We want to find the biaxial strain in the (10-10) plane at which Si3Ge4Sn (R3m) has a mean nearest-neighbour distance of 2.3909 Å, within 0.0030 Å. To find it, we use calculations with PBEsol, carried out in SIESTA. Calculations are available only at the following settings: -3.6, -2.4, -1.2 and 0 %.

At -2.4 %, the first calculation gives 2.4050 Å. The value so far is too high. Since stretching a crystal usually moves its atoms apart, the next setting should lie on the side this indicates, so we try -3.6 %. It gives 2.3890 Å. The search therefore ends after two runs, since the result is within the tolerance.